Our target is an in-plane stress of -8.923 GPa for LaYAl2O6 (R32), within 0.900 GPa, and the setting to vary is the biaxial strain in the (0001) plane. Each run is a PBE calculation in Quantum ESPRESSO. The calculations can only be run at a fixed set of settings, however: -2, -1, +1 and +2 %.

We begin at +1 %, which yields 4.258 GPa. At this point the value is too high. It is well established that more stretching needs more tensile stress, so -2 % is the sensible next step. It gives -9.531 GPa. The result is within the tolerance, so the search finishes after two runs.